## Selection of a crystal by effective electron mass from crystals that contain magnesium

The target was an effective electron mass of 0.28 mₑ, within 0.01 mₑ, among 8 crystals that contain magnesium. Calculations used PBEsol in VASP, one candidate at a time. For reference, the candidates' minimum direct gaps from earlier calculations were as follows.

```
candidate     structure  minimum direct gap (eV)
Li2MgTa2O7       I4/mmm                     2.64
MgZn2Cd3Te6        P3m1                     0.83
Mg2SnSe3           Immm                     0.93
Mg2GeSe2O2           Cm                     0.70
MgZn2CdO4          Amm2                     0.66
MgZn7O8            Amm2                     0.85
MgCd3HgS5           R3m                     0.66
SrLi2MgAsPO8         P3                     4.37
```

The search drew on earlier results for crystals that contain magnesium, in which a larger minimum direct gap mostly coincided with a larger effective electron mass.

Candidate 1, Li2MgTa2O7, gave an effective electron mass of 0.43 mₑ.

Too high. A smaller minimum direct gap was sought, and Mg2SnSe3, at 0.93 eV, gave 0.31 mₑ.

The result lay above the target. The next candidate, Mg2GeSe2O2, had a smaller minimum direct gap (0.70 eV) and gave 0.27 mₑ.

The match was found here, after three runs.